**Searching bismuth-doped crystals for a crystal with the wanted change in volume per atom**

The task is to find, among 13 bismuth-doped crystals, one whose change in volume per atom is 3.727 %, within 0.200 %. I calculate candidates one by one with PBE+D3(BJ) in VASP 6.6.1. The distance to the site's neighbours of each candidate is known from earlier calculations and appears in the table below.

| candidate | crystal structure | defect | mean distance to neighbours (Å) |
|---|---|---|---|
| PtSeS | P-3m1 | Bi-doped, cell of 24 atoms | 2.7357 |
| TaNbSeS3 | P3m1 | Bi-doped, cell of 24 atoms | 2.7028 |
| GaInTeSe | P3m1 | Bi-doped, cell of 32 atoms | 2.8776 |
| W2Mo2SeS7 | P3m1 | Bi-doped, cell of 48 atoms | 2.8651 |
| NbWSe3S | P3m1 | Bi-doped, cell of 24 atoms | 3.0370 |
| TaSe2 | P6_3/mmc | Bi-doped, cell of 24 atoms | 2.8171 |
| TiMoSe4 | P-6m2 | Bi-doped, cell of 24 atoms | 2.7856 |
| ZrSeS | P3m1 | Bi-doped, cell of 27 atoms | 3.0736 |
| TaMoTeSe3 | P3m1 | Bi-doped, cell of 24 atoms | 3.0439 |
| WMo3Se2S6 | P3m1 | Bi-doped, cell of 36 atoms | 2.8986 |
| W2Mo2Se5S3 | P3m1 | Bi-doped, cell of 36 atoms | 2.7950 |
| InSe | P-6m2 | Bi-doped, cell of 32 atoms | 2.8765 |
| ScSbTe2Se | R3m | Bi-doped, cell of 35 atoms | 3.0075 |

Earlier results for bismuth-doped crystals show that those with a larger distance to the site's neighbours mostly have a smaller change in volume per atom, and I use that to guide the choice.

First comes Bi-doped ScSbTe2Se. Its change in volume per atom is -0.597 %. Since the result lies below the target, I pick Bi-doped PtSeS, whose distance to the site's neighbours is smaller at 2.7357 Å. It gives 3.726 %. This lies within the tolerance, so the search ends with this crystal after two runs.